## Selecting a crystal from crystals that contain silicon by its minimum direct gap

The task is to identify, among 12 crystals that contain silicon, a crystal whose minimum direct gap equals 1.35 eV within 0.10 eV. Calculations are performed with LAK in VASP 6.6.1 for one candidate at a time. Values of the mean nearest-neighbour distance from earlier calculations are available for all candidates and are listed below.

| candidate | mean nearest-neighbour distance (Å) |
|---|---|
| Si2SnC (Fmm2) | 2.008 |
| HfPtSi (half-Heusler) | 2.641 |
| CdSiAs2 (I-42d) | 2.471 |
| LiGaSi (half-Heusler) | 2.560 |
| Si3Ge (P-4m2) | 2.387 |
| Hf2SiSnO8 (I-4m2) | 1.840 |
| HfSiO4 (Cmmm) | 1.847 |
| Hf2TiSiO8 (I-4m2) | 1.787 |
| Ca2TiSiO6 (P4/mmm) | 1.969 |
| Zr2SiGeO8 (C2/m) | 1.880 |
| CdSiP2 (I-42d) | 2.353 |
| Si5GeSn2 (Cmm2) | 2.470 |

Among crystals that contain silicon, a larger mean nearest-neighbour distance has in earlier results mostly gone together with a smaller minimum direct gap. The search uses this to decide which candidate to try. The search starts with Hf2TiSiO8, whose minimum direct gap is calculated to be 4.18 eV. Since the result lies above the target, we turn to a crystal with a larger mean nearest-neighbour distance, namely CdSiAs2 at 2.471 Å. It gives 1.16 eV. From the last two results on a straight line, the target lies at about 2.428 Å in mean nearest-neighbour distance. The run on Si3Ge (2.387 Å) gives 1.28 eV. With this value inside the tolerance, the crystal sought has been found, and the search ends after three runs.